Locating a desired c-axis lattice thermal conductivity at 300 K among crystals that contain titanium

To find a crystal among 9 crystals that contain titanium with a c-axis lattice thermal conductivity at 300 K of 16 W/(m K) to within 1 W/(m K), sequential PBEsol calculations were carried out in VASP. Each candidate is listed below together with its known mean atomic mass.

| candidate | structure | mean atomic mass (u) |
|---|---|---|
| HfTiO4 | I4_1/amd | 48 |
| Ba2HfTiO6 | P4mm | 60 |
| TiSnO4 | I4_1md | 38 |
| Ba2ZrTiO6 | P4mm | 51 |
| TiGeO4 | I-4m2 | 31 |
| CdTiO3 | R-3 | 42 |
| Ba2TiSnO6 | P4mm | 54 |
| TiSiO4 | I-4m2 | 23 |
| TiSiC2 | P-4m2 | 25 |

For crystals that contain titanium, earlier results indicated that the c-axis lattice thermal conductivity at 300 K was mostly lower when the mean atomic mass was higher. The choice of candidates followed this trend. We began with Ba2HfTiO6, which gave 6 W/(m K). To raise the result, we selected Ba2ZrTiO6, whose mean atomic mass of 51 u was lower, and obtained 5 W/(m K). The value for Ba2ZrTiO6 did not follow the rule of thumb and lay further from the target. The mean atomic mass alone thus did not decide the outcome, and the search proceeded. As the result was too low, CdTiO3 followed, with a lower mean atomic mass of 42 u. It gave 5 W/(m K). This result was too low, so a crystal with a lower mean atomic mass was taken next: TiGeO4, with 31 u, gave 15 W/(m K). This crystal was accordingly the one sought, and no further candidates were examined after four runs.